Goal: find the biaxial strain in the (001) plane at which the mean nearest-neighbour distance of HfNb2Pb3O9 (Cmmm) reaches 2.197 Å, within 0.001 Å. Calculations with WC in SIESTA are used to answer this. Only -1, -0.5, 0, +0.5 and +1 % are available as settings for the runs.

The search starts at 0 %, which gives 2.192 Å.
Current result is too low, and stretching a crystal usually moves its atoms apart. That points to +0.5 %, which comes out at 2.198 Å.
That is within tolerance, so the search stops here.